## Looking through crystals of three elements for the right volume per atom

The task here is to pick out, from 16 crystals of three elements, one with a volume per atom of 26.69 Å³ to within 0.80 Å³. The volume per atom is calculated one crystal after another, using PBE in VASP 6.6.1. The candidates, with their mean atomic mass, which is known already:

```
candidate         structure  mean atomic mass (u)
SiBi2Te5               P3m1                   136
Mg3TiB4               Im-3m                    21
WCl2F2               P4/mmm                    59
Sc2AlF3              P4/mmm                    29
Zn2SnO                P-6m2                    66
GeSb4Te4              P-3m1                   119
Li3SeF             P6_3/mmc                    24
ScSn3Se               P-6m2                    96
GaBiSe4               P-6m2                    99
RbTl2N                 Amm2                   127
Mg2SO                  P3m1                    24
Ca2Sn2N                R-3m                    66
HoMoN2                P-3m1                    72
AuSiSb3    cubic perovskite                   118
AlB2As3              P6_3mc                    46
MgZr2N                  P-1                    55
```

For crystals of three elements, previous results show the volume per atom is mostly larger where the mean atomic mass is higher. We use this to pick the next candidate. First candidate: HoMoN2. Its volume per atom comes out at 12.04 Å³. Too low. Going to a higher mean atomic mass, I picked SiBi2Te5 (136 u), which gives 31.49 Å³. A linear estimate from the two most recent results suggests a mean atomic mass of approximately 120 u. The nearest remaining candidate is GeSb4Te4, with 119 u, which yields 31.76 Å³. Against the rule of thumb, GeSb4Te4 moved away from the target. Mean atomic mass is a guide, not the whole story. We are above the target and move to ScSn3Se, whose mean atomic mass of 96 u is lower. This gives 26.59 Å³. That is the one. Finished after four runs.